I want to find which of the 13 crystals of space group P6_3/mmc reaches an elastic constant C33 of 576.8 GPa, within 10.0 GPa. To answer this I calculate one candidate at a time with PBEsol in VASP.

The candidates and their mean nearest-neighbour distances, taken from earlier calculations, are listed below.

\begin{tabular}{lr}
\hline
candidate & mean nearest-neighbour distance (Å) \\
\hline
Li3N & 2.042 \\
LiTaSe2 & 2.608 \\
InAuO2 & 2.072 \\
SrAl2P2 & 2.558 \\
GaInO3 & 1.992 \\
Mg & 3.156 \\
Zr2HfC & 2.517 \\
Rb3Sb & 3.663 \\
BaLiSb & 3.078 \\
AlCuO2 & 1.869 \\
SiGe & 2.368 \\
K3As & 3.342 \\
CsZnBr3 & 2.836 \\
\hline
\end{tabular}

Earlier results for crystals of space group P6_3/mmc show that those with a larger mean nearest-neighbour distance mostly have a lower elastic constant C33. This relation guides the choice among the candidates.

The first calculation, for SiGe, gives an elastic constant C33 of 178.5 GPa. Since the result is below the target, I picked a crystal with a smaller mean nearest-neighbour distance: AlCuO2, at 1.869 Å. It gives 580.1 GPa. This crystal meets the criterion, so I stopped after two runs.